Matching a wanted formation energy within crystals of three elements

The question here is which of 15 crystals of three elements has a formation energy of -1.2101 eV/atom, within 0.0700 eV/atom. We calculate the formation energy for one candidate at a time, using LDA in VASP 6.6.1. The candidates and their volume per atom, as known from earlier calculations, are these:

```
candidate,structure,volume per atom (Å³)
TaVN2,P4/mmm,9.465
Ta2NbC3,P-3m1,10.841
CuSbCl4,P2/m,22.322
Al3PN2,Imm2,12.845
GePb2C,P6_3mc,24.392
CuAg2Sn,P2_1/m,16.237
LaGa3Pd,I-4m2,18.638
ZrWN2,Pmm2,10.773
WSiGe,Cmcm,13.955
HfMoN2,P-6m2,10.357
GaInCo4,P-6m2,11.972
ZrTiSi4,Pmmn,14.912
MgCdO2,P4/nmm,11.086
ZrNb4N5,I4/mmm,10.619
GaIn2Sb3,P3m1,31.739
```

Earlier results for crystals of three elements show that those with a larger volume per atom mostly also have a higher formation energy. We used this to guide the choice of candidates. The search begins with ZrTiSi4. Its formation energy is -0.7075 eV/atom. Too high, so we move to a smaller volume per atom. The candidate MgCdO2 has 11.086 Å³ and gives -2.1128 eV/atom. The next candidate is chosen with a straight line through the last two results, which meets the target at a volume per atom of about 13.544 Å³. This is closest to WSiGe (13.955 Å³), which gives -0.2130 eV/atom. A linear estimate from the last two results gives a volume per atom of about 12.449 Å³. The closest remaining candidate is Al3PN2, at 12.845 Å³. It gives -1.1667 eV/atom. This is the crystal we were looking for, so the search ends here.